Screening crystals that contain zirconium by mean nearest-neighbour distance

Here we search among 13 crystals that contain zirconium for one with a mean nearest-neighbour distance of 2.80 Å, within 0.03 Å. Each candidate is calculated in turn with PET-OMat-S in UPET. Each candidate comes with a known mean atomic mass, as listed below.

```
candidate          mean atomic mass (u)
ZrSiGe2O6 (Pmm2)                   36.1
ZrPdSi2 (P4/mmm)                   63.5
ZrTi2CrC4 (C2/m)                   35.9
ZrHfAl2Ni2 (Amm2)                  73.5
PbZrO3 (R3m)                       69.3
ZrHf2TiO8 (Cmmm)                   52.0
ZrSnPb2Se6 (Cm)                   109.8
ZrInIr4 (F-43m)                   162.5
ZrSO (P4/nmm)                      46.4
ZrHfO4 (P-4m2)                     55.6
La4Zr2HfO12 (R-3)                  58.3
Zr4CN3 (I4/mmm)                    52.4
ZrTa2Nb2WN6 (P-6)                  75.6
```

Among crystals that contain zirconium, a higher mean atomic mass has mostly gone together with a larger mean nearest-neighbour distance in earlier results. This helps us decide which candidate to try.

Our first choice is PbZrO3. Its mean nearest-neighbour distance is 2.12 Å. That is too low, so next comes a crystal with a higher mean atomic mass: ZrInIr4, whose mean atomic mass is 162.5 u. It gives 2.78 Å. The value agrees with the target within the tolerance, and the search is complete after two runs.